### Which biaxial strain in the (001) plane gives GeNi2O4 (spinel) the wanted band gap

Runs with r2SCAN in GPAW were used to locate the biaxial strain in the (001) plane at which the band gap of GeNi2O4 (spinel) equals 2.10 eV to within 0.01 eV. Calculations can only be done at -0.75, 0, +0.75 and +1.5 %.

The first run is at 0 % and gives 2.15 eV. The result lies above the target, so a second point is needed to find the direction. At −0.75 % the value is 2.16 eV. That moved away from the target, so I switched to +1.5 %, on the opposite side, which gives 2.06 eV. A straight line through the last two runs reaches the target at about +0.60 %. The nearest available setting is +0.75 %, which gives 2.10 eV. That is within the tolerance, so the search stops here.